There are 12 crystals of space group P4/nmm to choose from, and the target is a density of 6.905 g/cm³, within 0.200 g/cm³. Each candidate gets its own LDA calculation in VASP 6.6.1. For every candidate, the mean atomic mass is known in advance, as follows.

```
candidate  mean atomic mass (u)
TiTaN                      80.9
TaSiP                      80.0
CsKWF6                     52.2
NaAgSe                     69.9
CuBiSO                     80.1
TaNbN                      96.0
YNiBC                      42.6
YFeAsO                     58.9
ZrVSi                      56.8
LuFeAsO                    80.4
SnO                        67.4
KLiTe                      57.9
```

A useful pattern holds for crystals of space group P4/nmm in earlier results: a higher mean atomic mass mostly comes with a higher density.

To begin, YNiBC is calculated. Its density is 6.149 g/cm³.

To bring the value up, a crystal with a higher mean atomic mass is chosen: ZrVSi, at 56.8 u. It gives 6.029 g/cm³.

With ZrVSi, the value drifts away from the target despite the rule of thumb. So mean atomic mass is only part of the picture, and the search carries on. Since the value is below the target, YFeAsO follows, its mean atomic mass of 58.9 u being higher. It returns 6.738 g/cm³.

This is the crystal the search was looking for, found after three runs.